## Searching among crystals that contain barium for a given transverse speed of sound

The search looks among 12 crystals that contain barium for one with a transverse speed of sound of 2.018 km/s, to within 0.090 km/s. Candidates are calculated one after the other with PBEsol in VASP 6.6.1.

For each candidate, the mean nearest-neighbour distance is already known from earlier calculations:

```
candidate	mean nearest-neighbour distance (Å)
BaGe2PbO6 (Fm-3m)	2.098
BaZn (CsCl type)	3.454
Ba3PbSe4 (Pm-3m)	3.225
Ba2NbAlO6 (Fm-3m)	2.136
BaSrAl8 (Cmmm)	2.806
BaMg2Si2 (I4/mmm)	2.774
Ba3In2Cl2O5 (I4/mmm)	2.440
BaAgTeF (P4/nmm)	2.747
BaSrF4 (P4/nmm)	2.562
Ba4TeSe3 (Pm-3m)	3.331
BaNaTi2O6 (P4/mmm)	2.121
BaCaZr2O6 (Pmm2)	2.161
```

Among crystals that contain barium, a larger mean nearest-neighbour distance has mostly gone with a lower transverse speed of sound in earlier results, and the search uses this as a guide. For the first candidate, BaSrAl8, the result is 2.927 km/s. That is too high, so a crystal with a larger mean nearest-neighbour distance comes next: Ba3PbSe4, whose mean nearest-neighbour distance is 3.225 Å. It gives 1.964 km/s. That matches the target of 2.018 km/s, and the search stops with this crystal.